Search over pressure for a specified lattice parameter c of Co2NiGe6 (P-3m1)

The question is at which pressure the lattice parameter c of Co2NiGe6 (P-3m1) reaches 9.366 Å, within 0.010 Å. Calculations with LDA in CP2K are used to answer it. The accessible settings are limited to 0, 3, 6, 9 and 12 GPa, and the answer is therefore confined to these values.

Starting at 0 GPa, the calculation yielded 9.568 Å. Since the value so far is too high and pressure usually shortens the lattice parameters, the search continued with 3 GPa. This run gave 9.506 Å. According to a linear estimate based on the last two runs, the target lies at about 9.8 GPa. The nearest possible setting is 9 GPa, and it gave 9.395 Å. The change was in the right direction but insufficient, so the setting was moved further, to 12 GPa. It gave 9.346 Å. The target of 9.366 Å is bracketed by the results for 9 GPa and 12 GPa, which are neighbours among the available settings. Both miss the tolerance, so no setting is accepted. The result for 12 GPa is the closest, at 9.346 Å. By linear interpolation the target would be reached at about 10.8 GPa.